Goal: among 12 crystals that contain phosphorus, find one whose mean nearest-neighbour distance is 1.62 Å, allowing 0.04 Å either way. We run PBE+D3(BJ) in VASP 6.6.1 for one candidate at a time. Here are the candidates with their known mean atomic mass:

```
candidate  structure  mean atomic mass (u)
NbSbP2Br2      P-6m2                  72.7
WMoP2Cl2       P-6m2                  68.8
AlB3Sb2P2       Pmm2                  45.6
AlB5P3N3          C2                  18.0
LuAgPF           R3m                  83.2
GePbAsP          R3m                  96.4
In2PTe          Imma                  97.1
VInP2Cl2        Amm2                  49.8
NbAlP2Cl2       P2/m                  42.1
InAgP2O6          C2                  38.1
GaAlP2          P3m1                  39.7
AuSbPF          P3m1                  92.2
```

For crystals that contain phosphorus, earlier results suggest that the mean atomic mass and the mean nearest-neighbour distance tend to rise together: a higher mean atomic mass mostly means a larger mean nearest-neighbour distance. That guides which candidate to try.

Our first calculation is for NbSbP2Br2. The result is 2.69 Å. That is too high, so we pick a crystal with a lower mean atomic mass next: AlB5P3N3, whose mean atomic mass is 18.0 u. It gives 1.61 Å. This crystal meets the target of 1.62 Å within the tolerance, and the search ends.